Selection among films that contain oxygen of a crystal with a prescribed ionisation energy

The aim is to identify, among 12 films that contain oxygen, one with an ionisation energy of 4.81 eV within 0.10 eV. The candidates are calculated one after the other with HSEsol in VASP 6.6.1. The geometries had been obtained in advance by relaxation with PBEsol. From earlier calculations, the band gap is known for each of the candidates. The table below gives these values.

| candidate | crystal structure | film | band gap (eV) |
|---|---|---|---|
| Mg4Sb2O(001) | I4/mmm | 14.4 Å | 0.36 |
| TiGeO4(100) | Pmn2_1 | 7.3 Å | 3.33 |
| Ag2O(111) | Pn-3m | 10.9 Å | 1.47 |
| ZnO(001) | rock salt | 10.7 Å | 2.39 |
| ZrO2(100) | P4_2/nmc | 7.2 Å | 5.05 |
| ScInSO(11-20) | – | 7 Å, O at the surface | 1.85 |
| Gd2O3(0001) | – | 12 Å, O at the surface | 5.17 |
| BeO(001) | P4_2/mnm | 4.0 Å | 6.36 |
| MgZn2O3(110) | – | 9 Å, Mg at the surface | 2.33 |
| Sr2TiO4(001) | I4/mmm | 12.5 Å | 3.51 |
| TiSiO4(100) | Cmmm | 12.5 Å | 2.74 |
| AlGaCu2O4(001) | Pnnm | 5.8 Å | 2.57 |

The selection makes use of the observation, from earlier results for films that contain oxygen, that a larger band gap is mostly accompanied by a higher ionisation energy.

The search begins with Sr2TiO4(001), and its ionisation energy is found to be 5.13 eV. Since the value exceeds the target, a candidate with a smaller band gap is chosen, namely TiGeO4(100) (3.33 eV). The calculation yields 7.31 eV. The result for TiGeO4(100) moved away from the target, contrary to the rule of thumb, so the band gap evidently does not account for everything. The search is continued. Since the value exceeds the target, a candidate with a smaller band gap is chosen, namely Mg4Sb2O(001) (0.36 eV). The calculation yields 4.61 eV. The value is too low. The next candidate is therefore ScInSO(11-20), whose band gap is larger, at 1.85 eV, and for which 4.82 eV is obtained. The target of 4.81 eV is met within the tolerance, and the search among the crystals ends here.